For BeTe (zinc blende), we search for the pressure that brings the maximum zone-centre phonon frequency without LO shift to 475 cm⁻¹, accepting any result within 1 cm⁻¹. All runs use PBEsol in VASP 6.6.1. Runs are available at 0, 0.5, 1, 1.5 and 2 GPa and at no other settings.

We begin at 0 GPa and obtain 472 cm⁻¹. With the starting setting at the edge of what is available and its result below the target, the search can only proceed in one direction. It moves to 0.5 GPa, where the calculation returns 477 cm⁻¹. Since 0 GPa and 0.5 GPa are neighbours among the available settings and the target of 475 cm⁻¹ lies between their results, there is nothing further to try. Neither result is within the tolerance. The nearer one belongs to 0.5 GPa, at 477 cm⁻¹. Interpolating linearly between them, the target would be met at roughly 0.30 GPa.